## Screening crystals of two elements by maximum zone-centre phonon frequency without LO shift

I searched 13 crystals of two elements for a maximum zone-centre phonon frequency without LO shift of 206 cm⁻¹, allowing 10 cm⁻¹. The calculations were made with PBE in VASP, one candidate after another.

From earlier calculations, the mean nearest-neighbour distance of every candidate is already known. The values are as follows.

\begin{tabular}{lrr}
\hline
candidate & structure & mean nearest-neighbour distance (Å) \\
\hline
ZrSe2 & fluorite & 2.858 \\
BaS & rock salt & 3.228 \\
LiPd3 & Cu3Au type & 2.743 \\
InAg & CsCl type & 3.041 \\
NaI & rock salt & 3.265 \\
RbCl & P6\_3/mmc & 3.269 \\
NiBi2 & C2/m & 2.715 \\
Ru2W & P-3m1 & 2.617 \\
CuRu3 & P4/mmm & 2.657 \\
ZnSe & zinc blende & 2.485 \\
Zn3Au & Cu3Au type & 2.801 \\
NiRu & CsCl type & 2.525 \\
SiO2 & P3\_221 & 1.625 \\
\hline
\end{tabular}

In earlier results for crystals of two elements, the mean nearest-neighbour distances and maximum zone-centre phonon frequencies without LO shift mostly move in opposite directions, a larger mean nearest-neighbour distance going with a lower maximum zone-centre phonon frequency without LO shift. I used this when choosing among the candidates. For SiO2, the first candidate, the result was 1137 cm⁻¹. As the value was too high, I moved to InAg, whose mean nearest-neighbour distance of 3.041 Å is larger. It gave 92 cm⁻¹. On a straight line through the two latest results, the target corresponds to a mean nearest-neighbour distance of about 2.887 Å. Among the remaining crystals, ZrSe2 is closest at 2.858 Å. It gave 150 cm⁻¹. A linear estimate from the last two results gives a mean nearest-neighbour distance of about 2.681 Å. The closest remaining candidate is CuRu3, with 2.657 Å, which gave 229 cm⁻¹. Joining the last two results by a straight line suggests a mean nearest-neighbour distance of about 2.716 Å. I took NiBi2 (2.715 Å), the nearest of those left, and obtained 203 cm⁻¹. That result identifies the crystal I was looking for, and no further candidates were examined.